The task is to find, among 11 crystals with the rock-salt structure, one whose maximum zone-centre phonon frequency without LO shift equals 202.2 cm⁻¹ within 9.0 cm⁻¹. Calculations with PET-OMat-S in UPET 0.3.1 are done one candidate at a time. We begin with known results. Earlier calculations provide the volume per atom of each candidate, as listed below.

| candidate | volume per atom (Å³) |
|---|---|
| ZrN | 12.1 |
| ZrC | 13.1 |
| SnC | 13.7 |
| LuN | 13.4 |
| InP | 21.2 |
| YAs | 24.8 |
| LaSe | 28.4 |
| LuTe | 27.6 |
| NiO | 9.4 |
| SrO | 17.6 |
| CuO | 9.6 |

For crystals with the rock-salt structure, earlier results indicate that the volume per atom and the maximum zone-centre phonon frequency without LO shift tend to move in opposite directions. This informs which candidate to try.

1. We begin with InP. The result is 130.8 cm⁻¹.
2. The value is too low. A smaller volume per atom is called for, so SrO comes next (17.6 Å³). The result is 197.2 cm⁻¹.

For SrO, the result of 197.2 cm⁻¹ is acceptable. The search is complete.